A crystal with a volume per atom of 12.73 Å³, within 1.00 Å³, is sought among 12 crystals of space group P3m1. One candidate at a time is calculated with SevenNet-0 in SevenNet 0.13.0.

Below, each candidate is listed with its known mean atomic mass.

| candidate | mean atomic mass (u) |
|---|---|
| ScAlInN3 | 38 |
| AlGa3In2N6 | 46 |
| Ga3SbP2 | 65 |
| Al2Cu2Au3Sn2 | 112 |
| Ga3As2P | 65 |
| YAlIn2N4 | 50 |
| HfWC | 125 |
| KAlTe2 | 80 |
| Al2Ga4SbN5 | 44 |
| AlIn2Bi3 | 147 |
| La2LuAlO6 | 58 |
| ZnCo3Si5 | 43 |

We rely on a trend found in earlier results for crystals of space group P3m1. A higher mean atomic mass there mostly comes with a larger volume per atom. This trend informs which candidate to try. The search starts with HfWC, which gives 14.35 Å³. The value lies above the target. The next choice is Al2Cu2Au3Sn2, with a lower mean atomic mass of 112 u. It gives 18.84 Å³. Against expectation, the result for Al2Cu2Au3Sn2 is further from the target. The mean atomic mass gives only a rough guide. Since the value is too high, KAlTe2 is taken next for its lower mean atomic mass of 80 u. The result is 39.68 Å³. The result for KAlTe2 moved away from the target, against the rule of thumb. The mean atomic mass is therefore not all that counts. Since the value is too high, ScAlInN3 is taken next for its lower mean atomic mass of 38 u. The result is 11.08 Å³. The last two results, joined by a straight line, point to a mean atomic mass of about 40 u. ZnCo3Si5 is nearest among those left (43 u) and gives 13.11 Å³. This value is within the tolerance. The search ends with this crystal, after five runs.